The target is a longitudinal speed of sound of 3.658 km/s with a tolerance of 0.090 km/s, among 14 crystals that contain zinc. Calculations use PET-OMat-S in UPET, one candidate at a time. Each candidate's mean nearest-neighbour distance is already available from earlier calculations, as shown here.

| candidate | mean nearest-neighbour distance (Å) |
|---|---|
| ZnHgTeSe (Pmm2) | 2.622 |
| MgZn3Te4 (P-43m) | 2.703 |
| MgZnCd2Te3Se (Pmm2) | 2.686 |
| CaZn2Pd3 (P6/mmm) | 2.690 |
| ZnFe2Se4 (spinel) | 2.429 |
| Zn3Pd3GeSn (Pm) | 2.707 |
| Zn6WTeN8 (Pm) | 1.974 |
| Zn4TeSe2S (P1) | 2.449 |
| ZnCdAs4 (F222) | 2.533 |
| NaScZn4P4 (P2/m) | 2.473 |
| Ba4Zn2Bi2AsP (Cm) | 2.945 |
| LaZnCo2Ni2 (Ama2) | 2.533 |
| Zn5TeSeS3 (R3m) | 2.407 |
| MgZn4Te5 (R3m) | 2.687 |

The choice follows a trend from earlier results for crystals that contain zinc: where the mean nearest-neighbour distance is larger, the longitudinal speed of sound is mostly lower. NaScZn4P4 is calculated first and gives 5.538 km/s. To bring the value down, the next choice has a larger mean nearest-neighbour distance: Ba4Zn2Bi2AsP, with 2.945 Å, giving 2.966 km/s. A straight line through the two latest results reaches the target at a mean nearest-neighbour distance near 2.818 Å. Zn3Pd3GeSn has the closest mean nearest-neighbour distance of the remaining crystals, 2.707 Å, and yields 3.715 km/s. This crystal is the match, and the search concludes.